# Matching a target minimum direct gap within crystals that contain nitrogen

Among 8 crystals that contain nitrogen, I want one whose minimum direct gap is 2.7 eV, within 0.1 eV. I run PBEsol in CP2K, one candidate after another. The mean atomic mass of each candidate is already known:

```
candidate	structure	mean atomic mass (u)
HfSi5N8	R-3m	31
ZrSi5N8	Pm	25
YAlN2	C2	36
ZrSn2N4	Pm	55
YAlAsN	P3m1	51
AlN	rock salt	20
Hf3Si3N8	P-6	52
GaN	NiAs type	42
```

I rely on a trend seen in earlier results for crystals that contain nitrogen: a higher mean atomic mass usually means a smaller minimum direct gap.

The first calculation, for HfSi5N8, gives 1.8 eV. Below target. The next choice is AlN, with a lower mean atomic mass of 20 u, giving 5.4 eV. A linear estimate gives a mean atomic mass of about 28 u. Among the remaining candidates, ZrSi5N8 is closest with 25 u. It gives 2.7 eV. That matches 2.7 eV, so the search ends here.